## Ca5Ga2As6 (Pbam): adjusting biaxial strain in the (100) plane to reach a given strain normal to the plane

Target: a strain normal to the plane of -1.070 % for Ca5Ga2As6 (Pbam), to within 0.100 %, by varying the biaxial strain in the (100) plane. Calculations were done with PBEsol in GPAW 26.7.0. The settings open to us are limited to -2.4, -1.2, +1.2 and +2.4 %.

At +1.2 % the result is -0.544 %.

The current value is too high. As a crystal that is stretched in a plane usually gets thinner across it, +2.4 % is the sensible next step, and it gives -1.042 %.

That is within the tolerance of the target, so the search stops here.